**A crystal with the chosen band gap among crystals that contain germanium**

I am looking for a crystal among 9 crystals that contain germanium whose band gap is 0.41 eV, within 0.10 eV. Each candidate is calculated in turn with r2SCAN+D3(BJ)-ATM in the unnamed code.

Earlier calculations already give the volume per atom for every candidate. These values are collected in the following table.

| candidate | structure | volume per atom (Å³) |
|---|---|---|
| MgGeO3 | R-3 | 9.631 |
| SiGeSn2O8 | I-4m2 | 10.936 |
| GeSbTe3 | R-3 | 32.985 |
| GeS2 | P4_2/nmc | 22.358 |
| ZrTi3Ge2 | I4mm | 16.981 |
| Mg2SiGeP4 | I-4 | 21.202 |
| TiWSi2Ge2 | F222 | 14.388 |
| GaInGe2Te6 | P312 | 31.217 |
| LaTaSiGeO8 | I-4m2 | 12.126 |

For crystals that contain germanium, earlier results suggest that a larger volume per atom mostly goes with a smaller band gap, and the choice of candidates follows this.

Starting with GaInGe2Te6, the band gap is 0.53 eV. Since the value is too high, a larger volume per atom is needed. GeSbTe3 has 32.985 Å³ and gives 0.39 eV. That matches the target of 0.41 eV, and the search stops after two runs.